**Setting the strain normal to the plane of Al2Cu (P-3m1) through the choice of biaxial strain in the (0001) plane**

Which biaxial strain in the (0001) plane gives Al2Cu (P-3m1) a strain normal to the plane of 1.10 %, within 0.20 %? Runs with PET-OMat-S in UPET 0.3.1 settle it. You can run the calculation at -2, -1, +1 and +2 %, but at no other setting.

A first calculation at +2 % yields -1.14 %.

The value so far is too low. Since a crystal that is stretched in a plane usually gets thinner across it, the next setting is -1 %, which gives 0.67 %.

The linear estimate from the last two runs is about -1.7 %, so the next run is at -2 %, the closest available setting: 1.44 %.

Result: no suitable setting. The target 1.10 % falls between the results of the adjacent settings -2 % and -1 %, both outside the tolerance. Best is -2 %, with 1.44 %, and a linear estimate gives about -1.6 %.

Table of the runs described above, in the order made:

```
strain (%)  normal strain (%)
2                       -1.14
-1                       0.67
-2                       1.44
```